**The isotropic strain required for a target volume per atom of ScAl3 (Cu3Au type)**

The task is to find the isotropic strain at which ScAl3 (Cu3Au type) has a volume per atom of 15.41 Å³, within 0.30 Å³, using PBE in the unnamed code. Calculations are available only at the following settings: -5.21, -2.26, 0 and +4.33 %.

The run at 0 % comes first and gives 17.30 Å³. The result is too high, and because a stretched lattice has more volume per atom, the next setting is -5.21 %. It yields 14.75 Å³. The runs at -5.21 % and 0 % lie on either side of the target. At -2.26 %, in between, the value is 16.16 Å³. The target of 15.41 Å³ falls between the results for -5.21 % and -2.26 %, which are neighbours among the available settings. Neither result is within the tolerance, so the search ends without a match. The nearest value, 14.75 Å³, comes from -5.21 %, and linear interpolation places the target at about -3.8 %.

The runs appear in the table below in the order in which they were carried out.

```
strain (%)  volume per atom (Å³)
0                          17.30
-5.21                      14.75
-2.26                      16.16
```